## CuCl (zinc blende): the share of Cu replaced by Ag at which a target density is reached

Sought is the share of Cu replaced by Ag at which CuCl (zinc blende) has a density of 4.093 g/cm³ (within 0.020 g/cm³). Calculations with GFN1-xTB in tblite are used for this. The runs are restricted to 0, 25, 50, 75 and 100 %.

The first run is made at 50 %, and 4.223 g/cm³ is obtained. The result is too high, and the direction cannot be told from a single run. At 100 %, 4.298 g/cm³ is then found. The direction was wrong, so the other side is tried at 25 %. This yields 4.105 g/cm³. The search ends at 25 %, where 4.105 g/cm³ is obtained, after three runs.

For reference, all runs are collected below in the order in which they were made.

| share replaced (%) | density (g/cm³) |
|---|---|
| 50 | 4.223 |
| 100 | 4.298 |
| 25 | 4.105 |